**Search among films with (11-20) faces for a chosen surface energy**

Among 15 films with (11-20) faces, one is sought whose surface energy lies within 0.09 J/m² of 0.68 J/m². Candidates are calculated one after the other, using PBEsol in GPAW.

For each candidate, the mean nearest-neighbour distance is known from earlier calculations. The values follow.

```
candidate,crystal structure,film,mean nearest-neighbour distance (Å)
InBAs2(11-20),R3m,5.7 Å,2.14
HgCdTe2(11-20),P3m1,6.9 Å,2.76
CuScO2(11-20),P6_3/mmc,6.4 Å,1.87
VSiC2(11-20),P3m1,6.2 Å,1.85
BiSb(11-20),R3m,6.7 Å,2.86
LiInS2(11-20),R3m,5.6 Å,2.43
Ga2SbAs(11-20),R3m,8.3 Å,2.50
SiGeC(11-20),P3m1,4.9 Å,1.96
Hg2SeS(11-20),P3m1,8.5 Å,2.52
Ca2Y2As2C(11-20),P-6m2,4.2 Å,2.55
LiGaS2(11-20),P3m1,11.4 Å,2.26
TiNbC2(11-20),R-3m,6.2 Å,2.07
CdHgTeSe(11-20),R3m,8.9 Å,2.65
ZnCdTe2(11-20),P3m1,8.8 Å,2.63
Tl3IBr2(11-20),P-6m2,9.1 Å,3.12
```

Earlier results for films with (11-20) faces show that a larger mean nearest-neighbour distance mostly goes with a lower surface energy. This guides the choice of candidates.

The search starts with BiSb(11-20). The result is 0.50 J/m².

Below the target. The search turns to HgCdTe2(11-20), whose mean nearest-neighbour distance is 2.76 Å, a smaller value. Its result is 0.21 J/m².

The result for HgCdTe2(11-20) moved away from the target, against the rule of thumb. The mean nearest-neighbour distance is not all that counts. Since the value is too low, Ca2Y2As2C(11-20) follows, with its smaller mean nearest-neighbour distance of 2.55 Å. The result is 0.71 J/m².

The search ends with this crystal, after three runs. Its result is within the tolerance.